Question: at which biaxial strain in the (0001) plane does the mean nearest-neighbour distance of Hf2Ta2NbC5 (R-3m) reach 2.251 Å, within 0.002 Å? The answer is obtained from PBEsol calculations in Quantum ESPRESSO 7.5. Calculations are available only at -2, -1, 0, +1 and +2 %.

The search begins at 0 % with a result of 2.242 Å. It is known that stretching a crystal usually moves its atoms apart. As the value so far is too low, the search continued with +1 %. The result was 2.252 Å.

This meets the target within the tolerance. No further runs were made. The setting for exactly 2.251 Å, interpolated from the runs, is about +0.90 %.